We want to find the pressure at which Al2SbP (P3m1) has a lattice parameter c of 6.7402 Å, give or take 0.0030 Å. The runs use r2SCAN+D4 in VASP. Only the following settings are available for runs: 0, 0.5, 1 and 2 GPa.

The first run, at 2 GPa, gives 6.7128 Å.

The result so far is too low. Since pressure usually shortens the lattice parameters, the next run moves to 1 GPa, which gives 6.7398 Å. The result falls within the tolerance, which completes the search.